The task for YCuSe2 (P2_1/c) is to find the biaxial strain in the (100) plane that brings its minimum direct gap to 1.04 eV, within 0.02 eV, using PBEsol calculations in GPAW 26.7.0. Only -3, -1.5, 0, +1.5 and +3 % are available as settings for the runs.

First run at 0 %: 0.83 eV. This falls short of the target, but a single result does not fix the direction, so the second calculation is placed at +3 %. It comes out at 0.62 eV. Fitting a straight line to the last pair of runs points to about −3.0 %. At −3 %, the nearest setting on offer, the result is 1.03 eV. This meets the tolerance. Search finished.